The mean nearest-neighbour distance of RbNaF2 (P4/mmm) should come to 2.48 Å, within 0.01 Å. I searched for the thickness of a film with (110) faces that does this, using PBEsol in Quantum ESPRESSO 7.5. The calculations can only be done at 5.3, 7.9, 10.6 and 13.2 Å, so those are the values to pick from.

The first run, at 7.9 Å, gave 2.45 Å. That is too low. One run doesn't tell which way to go, so I ran a second one at 5.3 Å. It gave 2.42 Å. Wrong direction. I went to the other side, to 13.2 Å, and got 2.48 Å. This lies within the tolerance of the target. The search took three runs.

The table below lists every run in order.

| thickness (Å) | mean nearest-neighbour distance (Å) |
|---|---|
| 7.9 | 2.45 |
| 5.3 | 2.42 |
| 13.2 | 2.48 |